Task: find the pressure at which the lattice parameter c of ZnAlGaSe4 (I-4) reaches 10.8740 Å, within 0.0060 Å. We answer this with r2SCAN calculations in the unnamed plane-wave code. Only the settings 0, 0.5, 1 and 2 GPa can be used for the runs.

At 0 GPa, the first run gives 10.9347 Å.

So far the result is too high. We use a known fact here: pressure usually shortens the lattice parameters. This points to 1 GPa, which gives 10.8720 Å.

With 10.8720 Å at 1 GPa, the target is met. In total we made two runs.